The aim is to find the biaxial strain in the (0001) plane for which MgZnO2 (R-3m) has a band gap of 4.342 eV, with a tolerance of 0.030 eV. Each run is a calculation with HSE06@PBE in GPAW 26.7.0. The structures used here are not relaxed with the same method. They were relaxed earlier with PBEsol. Calculations are available only at the following settings: 0, +1.5, +3 and +4.5 %.

At 0 %, the first run gives 4.472 eV. The first run was made at an extreme setting, and the result was above the target. Only one side of the range is left to try. With +3 % the value is 4.147 eV. A linear estimate from the last two runs puts the target near +1.2 %. We use the closest available setting, +1.5 %, and get 4.341 eV. With this result the target of 4.342 eV is met, and the search ends.